Search over shear strain ε_xy for a set band gap in AlN (zinc blende)

This brief seeks the shear strain ε_xy that brings the band gap of AlN (zinc blende) to 3.23 eV within 0.01 eV, using LDA in the unnamed code. Runs can be performed only at 0, +0.29, +0.57, +0.86, +1.14, +1.43, +1.71 and +2 %.

Starting at 0 % gives 3.25 eV.
The first run used a setting at one end of the available range, and its value was too high. Only settings on one side therefore remain, and the next is +1.14 %, which gives 3.13 eV.
A straight line through the last two runs reaches the target at about +0.19 %. The nearest available setting is +0.29 %, which gives 3.23 eV.
This is within the tolerance, so the search ends.